Target: a minimum direct gap of 2.30 eV within 0.02 eV for HfSeS (P3m1). Variable: shear strain between [1-100] and [11-20]. Calculations: HSE06, PySCF 2.15.1. The crystal structures were relaxed beforehand with PBE+D3(BJ). Restriction: the setting is limited to 0, +1.5, +3 and +4.5 %.

Run 1 (0 %): 2.42 eV. Since the first run already sat at an end of the range and came out too high, every remaining candidate lies on one side of it. Next: +3 %. Result: 2.18 eV. By a straight line through the last two points, the target lies at about +1.5 %. Next run at +1.5 %, the nearest possible setting, gives 2.30 eV. The result lies within the tolerance around the target 2.30 eV. The search stops after three runs.